The search covers 13 crystals that contain gallium, looking for a band gap of 1.88 eV with a tolerance of 0.10 eV. Each candidate is calculated separately with WC in FLEUR. The calculations rest on structures relaxed earlier with r2SCAN. For all candidates, the mean atomic mass is available beforehand:

\begin{tabular}{lrr}
\hline
candidate & structure & mean atomic mass (u) \\
\hline
Sc4GaN5 & R-3m & 31.96 \\
AlGa3P4 & P-43m & 45.01 \\
Ga2SbP & P4/mmm & 73.05 \\
GaAl3N4 & P3m1 & 25.84 \\
Sc2Ga2InN5 & C2/m & 41.42 \\
GaAlN2 & P3m1 & 31.18 \\
Al4GaAsP4 & R3m & 37.65 \\
LaGaGe & I4\_1md & 93.75 \\
GaAgSe2 & I-42d & 83.88 \\
GaInSb2 & P3m1 & 107.02 \\
Ga4SbP3 & P-43m & 61.70 \\
Al4GaCo5 & P4/mmm & 47.23 \\
Zr10AlGaSn6 & P-31m & 95.62 \\
\hline
\end{tabular}

The choice is guided by earlier results for crystals that contain gallium: in these, a higher mean atomic mass mostly comes with a smaller band gap.

GaInSb2 comes first and gives 0.00 eV. With the result below the target, the search moves to a lower mean atomic mass and takes Ga4SbP3 (61.70 u), which gives 0.33 eV. Since the result falls short of the target, the next choice is GaAl3N4, whose mean atomic mass of 25.84 u is lower. It yields 3.30 eV. A linear estimate from the last two results places the target near a mean atomic mass of 42.99 u. The closest remaining candidate is Sc2Ga2InN5 (41.42 u), which yields 1.87 eV. The search therefore ends here, with this crystal as the one sought.